The question for LiF (rock salt) is at which pressure its minimum direct gap reaches 11.51 eV, within 0.05 eV. We answer it with r2SCAN calculations in Quantum ESPRESSO. We can run the calculations at 0, 2.5, 5, 7.5 and 10 GPa and at no other settings.

We start at 5 GPa and get 11.01 eV. Too low so far. One run is not enough to know which way to go, so a second one at 7.5 GPa follows, giving 11.26 eV.

A straight line through the last two runs reaches the target at about 10.0 GPa. The nearest available setting is 10 GPa, which gives 11.51 eV. That result is within the tolerance, which wraps up the search after three runs.